Search over biaxial strain in the (110) plane for a target density in InAs (zinc blende)

For InAs (zinc blende), the biaxial strain in the (110) plane is adjusted until the density comes to 5.582 g/cm³, within 0.005 g/cm³. The density is calculated with PET-MAD-S 1.6 in UPET 0.3.1. Runs are available only at -1.5, -1, -0.5 and 0 %.

The first setting is 0 %. It gives 5.546 g/cm³.

The last result was too low. The next setting was chosen on the side indicated by a known effect. That effect is that stretching a crystal usually lowers its density. With -1 %, the value is 5.613 g/cm³.

From a straight line through the last two runs, the target lies at about -0.54 %. At -0.5 %, the nearest setting, the result is 5.579 g/cm³.

The search finished after three runs. The last result is within the tolerance.